The question here is which of 12 crystals that contain beryllium has a minimum direct gap of 3.188 eV, within 0.200 eV. The minimum direct gap is calculated with r2SCAN+rVV10 in VASP, one candidate at a time.

For each candidate, the mean nearest-neighbour distance from earlier calculations is as follows.

```json
[
  {"candidate": "BeS (P-3m1)", "mean nearest-neighbour distance (Å)": 2.09},
  {"candidate": "ZnBeS2 (P3m1)", "mean nearest-neighbour distance (Å)": 2.16},
  {"candidate": "Be4SeS3 (P-43m)", "mean nearest-neighbour distance (Å)": 2.13},
  {"candidate": "BeTe (P-3m1)", "mean nearest-neighbour distance (Å)": 2.46},
  {"candidate": "BePbS2 (P3m1)", "mean nearest-neighbour distance (Å)": 2.31},
  {"candidate": "BeBrCl (Pbam)", "mean nearest-neighbour distance (Å)": 2.08},
  {"candidate": "BeCdSeS (P3m1)", "mean nearest-neighbour distance (Å)": 2.29},
  {"candidate": "BeSnSb2 (I-42d)", "mean nearest-neighbour distance (Å)": 2.55},
  {"candidate": "BeSnP2 (I-42d)", "mean nearest-neighbour distance (Å)": 2.27},
  {"candidate": "BeS (NiAs type)", "mean nearest-neighbour distance (Å)": 2.31},
  {"candidate": "BeHgS2 (P3m1)", "mean nearest-neighbour distance (Å)": 2.20},
  {"candidate": "BePbS2 (P-6m2)", "mean nearest-neighbour distance (Å)": 2.34}
]
```

We rely on a trend seen in earlier results for crystals that contain beryllium. Those with a larger mean nearest-neighbour distance mostly have a smaller minimum direct gap.

1. The search begins with BeSnSb2, and the result is 0.461 eV.
2. The value lies below the target. The next candidate, BePbS2 (P-6m2), has a smaller mean nearest-neighbour distance of 2.34 Å and yields 1.389 eV.
3. Since the value falls short of the target, BeHgS2 was taken next because of its smaller mean nearest-neighbour distance of 2.20 Å. The result is 1.098 eV.
4. Contrary to the rule of thumb, BeHgS2 takes us further from the target. The mean nearest-neighbour distance clearly does not decide everything, and we carry on. Since the value falls short of the target, BeS (P-3m1) was taken next because of its smaller mean nearest-neighbour distance of 2.09 Å. The result is 5.181 eV.
5. A straight line through the last two results puts the target at a mean nearest-neighbour distance of about 2.14 Å. Of the remaining candidates, Be4SeS3 comes nearest (2.13 Å), and it gives 3.054 eV.

That matches the target of 3.188 eV, so this crystal is the one sought.